Which of 9 crystals that contain arsenic has a maximum zone-centre phonon frequency without LO shift of 288.08 cm⁻¹, within 10.00 cm⁻¹? I calculated the maximum zone-centre phonon frequency without LO shift for one candidate at a time, using PET-OMat-S in UPET. Previous calculations provide the bulk modulus for all candidates, as follows:

```
candidate,bulk modulus (GPa)
Ga7As5P2 (R3m),63.50
Al2GaTlBAs5 (R3m),62.82
AlGaAsN (I2_12_12_1),101.46
In8SbAs2P5 (R3m),50.96
In4SbAsP2 (Cm),47.27
Al2In3Sb3As2 (Imm2),46.10
AlGaSbAs (Pmm2),53.37
Ba2CuAuAs2 (P-6m2),51.86
GaInAs2 (R3m),51.37
```

Earlier results for crystals that contain arsenic show that those with a higher bulk modulus mostly have a higher maximum zone-centre phonon frequency without LO shift. I used this to choose the candidates.

The search begins with In8SbAs2P5, whose maximum zone-centre phonon frequency without LO shift is 306.47 cm⁻¹. The result is above the target, so I took In4SbAsP2, with a lower bulk modulus of 47.27 GPa. It gives 288.36 cm⁻¹. That meets the target of 288.08 cm⁻¹, and the search stops after two runs.